# Finding the biaxial strain in the (0001) plane that gives Mg3BiSb (P3m1) a chosen maximum zone-centre phonon frequency without LO shift

For Mg3BiSb (P3m1), which biaxial strain in the (0001) plane gives a maximum zone-centre phonon frequency without LO shift of 219.65 cm⁻¹? Within 1.00 cm⁻¹ is close enough. Calculations with MACE-MPA-0 in MACE 0.3.16 will tell. Runs are only possible at -1.6, -0.8, 0, +0.8 and +1.6 %.

The first run is at -1.6 %. It gives 229.77 cm⁻¹. Starting at an extreme setting gave a value that was too high. Only one direction is now open. The next run uses 0 % and returns 220.28 cm⁻¹. This meets the target of 219.65 cm⁻¹. We stop here.